At which biaxial strain in the (001) plane does the mean nearest-neighbour distance of Cu3AsS4 (P-43m) come to 2.2643 Å, within 0.0006 Å? This was answered with HSE06 calculations in the unnamed code. Runs were possible only at 0, +0.8, +1.6 and +2.4 %.

The first run, at 0 %, gave 2.2566 Å. The value so far was too low. Since stretching a crystal usually moves its atoms apart, the next run used +0.8 %, which gave 2.2604 Å. From a straight line through the last two points, the target lay at about +1.62 %. A run at the nearest available setting, +1.6 %, returned 2.2642 Å. This was within the tolerance, and the search for 2.2643 Å ended after three runs.